# Which of the crystals of space group I-42d has the density we are after

Here is the search for a density of 4.64 g/cm³, within 0.07 g/cm³, among 11 crystals of space group I-42d. Each candidate was calculated in turn with LDA in the unnamed plane-wave code. Each candidate's mean atomic mass was known in advance:

```
candidate  mean atomic mass (u)
AlAgTe2                      98
GeS2                         46
SiO2                         20
MgCdTe2                      98
SnS2                         61
MgSiAs2                      51
MgCdSe2                      74
MgCdO2                       42
SiSe2                        62
MgCdS2                       50
MgGeAs2                      62
```

To choose, I relied on what earlier results show for crystals of space group I-42d: where the mean atomic mass is higher, the density is mostly higher too.

Starting with AlAgTe2, I got a density of 5.59 g/cm³. Since the result was too high, I moved to a crystal with a lower mean atomic mass, SiSe2 (62 u), and got 4.24 g/cm³. A straight line through the last two results puts the target at a mean atomic mass of about 73 u. Of the candidates left, MgCdSe2 comes nearest (74 u), and it gave 4.68 g/cm³. That matches the target of 4.64 g/cm³, so the search among the crystals ended here after three runs.